For Zr3HfN4 (Cmmm), we look for the share of N replaced by C giving a density of 8.8 g/cm³, accepting results within 0.1 g/cm³. The calculations use optB88-vdW in CP2K 2026.2. No intermediate settings are available, as runs are limited to 0, 25, 50, 75 and 100 %.

A first calculation at 100 % returns 8.1 g/cm³.
With the first run at the limit of the range giving too low a value, the remaining settings all lie on one side of it. Of these, 75 % is taken next. The result is 8.2 g/cm³.
Still short of the target, although the direction was correct. A run further on, at 50 %, returns 8.4 g/cm³.
Drawing a straight line through the two most recent points suggests about 0 %. The closest setting that can be used is 0 %, yielding 8.8 g/cm³.
The result is close enough to 8.8 g/cm³, and the search stops here after four runs.

The table below lists every run described above, in the order in which it was carried out.

| share replaced (%) | density (g/cm³) |
|---|---|
| 100 | 8.1 |
| 75 | 8.2 |
| 50 | 8.4 |
| 0 | 8.8 |